At which pressure does the lattice parameter a of TiO2 (P4_2/mnm) reach 4.5826 Å, within 0.0030 Å? I answer this with PBE calculations in VASP 6.6.1. I can give results for 0, 2.5, 5 and 7.5 GPa only, since these are the settings at which runs are possible.

At 0 GPa, the first result is 4.6467 Å. Because pressure usually shortens the lattice parameters and the current value is too high, the next setting to try is 5 GPa. It gives 4.6024 Å. Drawing a straight line through the last two results, I expect the target at about 7.2 GPa. At 7.5 GPa, the nearest setting, I get 4.5827 Å. This falls within the tolerance, so I ended the search.